The biaxial strain in the (001) plane at which SrF2 (fluorite) attains a prescribed density

The density of SrF2 (fluorite) is to be brought to 4.05 g/cm³, within 0.01 g/cm³, by choosing the biaxial strain in the (001) plane. Calculations use PBE in CP2K. Only the settings 0, +0.5, +1 and +1.5 % are available for calculation.

Run 1 is at 0 % and gives 4.08 g/cm³. The last result was too high. The relevant physical fact is that stretching a crystal usually lowers its density. Accordingly, +1 % was chosen next. This run gave 4.02 g/cm³.

Drawing a straight line through the last two runs gives about +0.50 %. At +0.5 %, the nearest available setting, the result is 4.05 g/cm³. This result matches the target of 4.05 g/cm³ within the tolerance. The search ends here, after three runs.